# Search over shear strain between [001] and [110] for a wanted mean nearest-neighbour distance of FeNi (P4/mmm)

This workflow looks for the shear strain between [001] and [110] that brings the mean nearest-neighbour distance of FeNi (P4/mmm) to 2.4627 Å, allowing a deviation of 0.0010 Å, and answers the question with PBE calculations in SIESTA. Runs are possible only at the following settings: 0, +2.25, +4.5 and +6.75 %.

A first calculation at 0 % yields 2.4764 Å. With the starting setting at the edge of what is available and its result above the target, the search can only proceed in one direction. It moves to +4.5 %, where the calculation returns 2.4621 Å. The result is within the tolerance, so the workflow accepts it and stops the search.